We need the biaxial strain in the (0001) plane that brings the mean nearest-neighbour distance of Ge7Sn (R3m) to 2.4680 Å, within 0.0010 Å. Runs are made with PBEsol in VASP 6.6.1. The run grid is fixed at -1.5, 0, +1.5 and +3 %. Points between these settings cannot be run.

At 0 %, the first calculation gives 2.4756 Å.

The value so far is too high. Since stretching a crystal usually moves its atoms apart, the next setting is −1.5 %. It gives 2.4680 Å. The target was 2.4680 Å. This result is within the tolerance, so the search stops.